**The band gap of crystals that contain sulfur and the selection of a candidate**

Among 13 crystals that contain sulfur, one was sought whose band gap came to 1.581 eV, to within 0.080 eV. The candidates were calculated one by one with PBEsol+D3, using GPAW.

Values of the formation energy, known for each candidate from earlier work, are given in the table below.

```
candidate             formation energy (eV/atom)
Al2SeS (P-3m1)                           -0.7826
GaInS2 (R3m)                             -0.6518
Ga4Se3S (P3m1)                           -0.6014
In2SeS (R3m)                             -0.5523
GaIn5Se5S (P3m1)                         -0.5170
ZnIn2S4 (spinel)                         -0.7650
GaAgSeS (I2_12_12_1)                     -0.5055
Li3Al2GaS6 (C2)                          -1.0754
Ba4SeS3 (Pm-3m)                          -2.1469
Mg3ZnSe2S2 (Cmm2)                        -1.1871
GeSeS (P3m1)                             -0.2624
Ga2CdS4 (spinel)                         -0.7409
Mg3ZnS4 (P-43m)                          -1.3229
```

Earlier results for crystals that contain sulfur had shown that those with a higher formation energy mostly had a smaller band gap, and this guided the choice.

A first calculation, for GaInS2, gave a band gap of 0.915 eV. This was too low, so a crystal with a lower formation energy was taken next: Li3Al2GaS6, whose formation energy was -1.0754 eV/atom. It gave 1.552 eV. With this, the crystal in question had been found, and the search concluded.